The task is to find the strain along the line at right angles to a shortest lattice vector under uniaxial stress at which GeBiSbTe4 (single layer) has a film height of 11.25 Å, to within 0.01 Å. Calculations with PET-OMat-S, performed in UPET, provide the answer. Only the settings -2, -1, 0, +1 and +2 % can be used in the calculations.

At 0 %, the calculation yields 11.15 Å. Too low so far. To find out which way the value moves, we try -1 % and obtain 11.19 Å. The last two runs suggest, by a linear estimate, a setting of about -2.5 %. The closest one available is -2 %, and it yields 11.25 Å. This result lies within the tolerance of the target, and the search ends here.